The task: find the biaxial strain in the (001) plane at which FeS2 (Pnnm) has a band gap of 0.72 eV, give or take 0.02 eV. Calculations with PBEsol, run in FLEUR MaX-R8.1, will answer it. For the geometry, the structures were taken as relaxed earlier with PBE. In this tutorial, the only settings we can run are -2, -1, 0, +1 and +2 %.

Starting at 0 %, the result is 0.80 eV. That is too high. With only one run, we do not yet know which way to go, so a second run is made at +2 %. It gives 0.63 eV. From the last two runs, a linear estimate puts the target at roughly +0.9 %. We take +1 %, the nearest available setting, and obtain 0.71 eV. At +1 % the result of 0.71 eV meets the target, and the search ends after three runs.